### Search over biaxial strain in the (0001) plane for a target in-plane stress in CuScO2 (P6_3/mmc)

Calculations with rigid-ion Morse in LAMMPS 22 Jul 2025 were used to establish at which biaxial strain in the (0001) plane the in-plane stress of CuScO2 (P6_3/mmc) comes to -4.72 GPa, with a tolerance of 0.40 GPa. No settings other than -1.6, -0.8, +0.8 and +1.6 % are accessible in the calculations.

The first run, at +1.6 %, gave 4.02 GPa. It is known that more stretching needs more tensile stress. Because the current value is too high, +0.8 % was chosen next, and it yielded 2.08 GPa. A straight line through the last two runs reaches the target at about -2.00 %. The nearest available setting, -1.6 %, gave -4.62 GPa. The required value of -4.72 GPa is reproduced within the tolerance. No further settings were tried.

The runs are summarised below in chronological order.

```
strain (%)  in-plane stress (GPa)
1.6                          4.02
0.8                          2.08
-1.6                        -4.62
```